Selection from crystals of space group P-3m1 by elastic constant C11

From 11 crystals of space group P-3m1, a crystal with an elastic constant C11 of 185.6 GPa, within 20.0 GPa, is to be found. Candidates are calculated singly with PBEsol in VASP. Earlier calculations give the following values of mean nearest-neighbour distance for the candidates.

| candidate | mean nearest-neighbour distance (Å) |
|---|---|
| CuIr | 2.581 |
| MgZn2Se3 | 2.653 |
| MgZn2S3 | 2.525 |
| MgZn2Te3 | 2.856 |
| AlCu2Ag | 2.587 |
| Ca2MgSe3 | 2.843 |
| CaPb2P2 | 2.781 |
| MgZn2O3 | 2.119 |
| NaIrS2 | 2.511 |
| IrRu | 2.628 |
| SrCd2As2 | 2.797 |

The choice is guided by a trend seen in earlier results for crystals of space group P-3m1: as the mean nearest-neighbour distance rises, the elastic constant C11 mostly falls.

First, MgZn2Te3 is calculated. Its elastic constant C11 is 87.5 GPa.

This is too low, so a crystal with a smaller mean nearest-neighbour distance is taken next: CaPb2P2, with 2.781 Å. It gives 82.6 GPa.

Contrary to the rule of thumb, CaPb2P2 lies further from the target, which shows that the mean nearest-neighbour distance alone does not decide. The search goes on. Since the value is too low, MgZn2Se3 is calculated next for its smaller mean nearest-neighbour distance of 2.653 Å. The result is 129.5 GPa.

From a straight line through the two latest results, a mean nearest-neighbour distance of about 2.500 Å is expected. Of the remaining crystals, NaIrS2 (2.511 Å) is nearest, giving 178.9 GPa.

The search among the crystals ends here, since this one fulfils the condition.